The question for Ca2PtO4 (Pbam) is this: at which thickness of a film with (100) faces does its ionisation energy come to 3.980 eV, within 0.006 eV? Calculations with vdW-DF-C09 in SIESTA 5.4.2 will tell us. All crystal structures had first been relaxed with HSE06, and the calculations were then carried out on those structures. In answering this, we are restricted to the settings at which a run can be made, namely 5.7, 8.6, 11.4 and 14.3 Å.

Starting at 11.4 Å, we obtain 3.967 eV. The value is below the target, but from one run alone we cannot tell in which direction to go. A second run at 14.3 Å gives 3.983 eV. The result therefore lies close enough to the target of 3.980 eV, and we stop after two runs.